## Finding a crystal of the right minimum direct gap among crystals that contain tin

The task is to find which of 11 crystals that contain tin has a minimum direct gap of 0.420 eV, within 0.100 eV. The minimum direct gap is calculated for one candidate at a time, with LDA (VWN) in FLEUR MaX-R8.1. All structures had been relaxed with r2SCAN+rVV10 before the properties were calculated with a different method.

The mean atomic mass is already known for every candidate and is listed below:

| candidate | mean atomic mass (u) |
|---|---|
| SnPbSeS (Amm2) | 109.24 |
| SnO (Pmn2_1) | 67.35 |
| PtSnS4 (P2/m) | 73.67 |
| SnS (Cmcm) | 75.38 |
| SnPbF4 (P4/nmm) | 66.98 |
| Sn3TeSe5 (R3) | 97.62 |
| SnSb2Te4 (R-3m) | 124.66 |
| SnS (Pnma) | 75.38 |
| SnSe2 (CdI2 type) | 92.22 |
| SnPbF4 (C222_1) | 66.98 |
| GeSnTeSe (Pm) | 99.48 |

For crystals that contain tin, earlier results indicate that the mean atomic mass and the minimum direct gap mostly move in opposite directions, with a higher mean atomic mass going with a smaller minimum direct gap. We let this guide the search.

The first candidate is SnSe2, whose minimum direct gap comes out at 0.921 eV.

Since the result is above the target, we turn to a crystal with a higher mean atomic mass, namely Sn3TeSe5 (97.62 u). It gives 0.420 eV.

We have therefore found the crystal in question and can stop here.